## A search among scandium-doped crystals for a given change in volume per atom

Calculations with PET-OMat-S+D3(BJ) in UPET are made one candidate at a time to find which of 14 scandium-doped crystals has a change in volume per atom of 1.704 %, within 0.100 %.

Previously calculated values of distance to the site's neighbours are as follows.

| candidate | crystal structure | defect | mean distance to neighbours (Å) |
|---|---|---|---|
| Mo2Se3S | P3m1 | Sc-doped, cell of 24 atoms | 2.6037 |
| CdS | rock salt | Sc-doped, cell of 32 atoms | 2.6198 |
| ZrTiO4 | I-4m2 | Sc-doped, −1% biaxial strain in the (001) plane, cell of 30 atoms | 2.0821 |
| Ba2HfTiO6 | P4/mmm | Sc-doped, cell of 40 atoms | 2.1110 |
| TiSnPb2O6 | P4mm | Sc-doped, cell of 40 atoms | 2.1143 |
| LuAl2BiO6 | R3 | Sc-doped, cell of 40 atoms | 2.2009 |
| ZrHf3Se3S5 | Cm | Sc-doped, cell of 24 atoms | 2.6052 |
| HfS3 | P2_1/m | Sc-doped, +1.5% biaxial strain in the (001) plane, cell of 32 atoms | 2.6515 |
| ThSnI6 | P-31c | Sc-doped, cell of 32 atoms | 2.8883 |
| Zr3HfO8 | Pmm2 | Sc-doped, cell of 24 atoms | 2.0975 |
| BiSb3Te6 | Cm | Sc-doped, cell of 30 atoms | 2.9510 |
| SrTiO3 | I4/mcm | Sc-doped, cell of 40 atoms | 2.0600 |
| MoTeS | Cm | Sc-doped, cell of 27 atoms | 2.7505 |
| HfTiS4 | P-3m1 | Sc-doped, cell of 24 atoms | 2.5420 |

As a guide, earlier data on scandium-doped crystals show that the change in volume per atom is mostly smaller for those whose distance to the site's neighbours is larger.

The search starts with Sc-doped TiSnPb2O6, which gives 0.325 %.

This is below the target, so the next candidate has a smaller distance to the site's neighbours: Sc-doped SrTiO3, with a distance to the site's neighbours of 2.0600 Å. It gives 1.676 %.

This matches the target within the tolerance, so this crystal is the one sought.